At what pressure does the lattice parameter c of Al6CoCu4Ru (P2/m) reach 7.0031 Å, within 0.0050 Å? We answer this with PBEsol calculations in VASP. Runs are limited to 0, 1.5, 3, 4.5 and 6 GPa, and no intermediate settings are available.

Starting at 0 GPa, we obtain 7.0566 Å.
Physically, pressure usually shortens the lattice parameters. As the value so far is too high, the next run was made with 3 GPa, which yields 7.0025 Å.
With this, the target of 7.0031 Å is met within the tolerance, and the search stops here.
An interpolation between the runs places the exact value of 7.0031 Å at about 2.97 GPa.